At which biaxial strain in the (001) plane does the phonon-limited resistivity at 300 K of TaC (rock salt) reach 14.1 μΩ cm, within 0.2 μΩ cm? PBEsol calculations in the unnamed code answer this. The set of possible settings consists of -0.8, 0, +0.8 and +1.6 % and nothing in between.

The first run, at 0 %, gives 15.0 μΩ cm. The value is too high. A single run cannot show the direction, so a second run at -0.8 % follows and gives 14.1 μΩ cm. This matches the target 14.1 μΩ cm within the tolerance, so no further run is needed. The search uses two runs.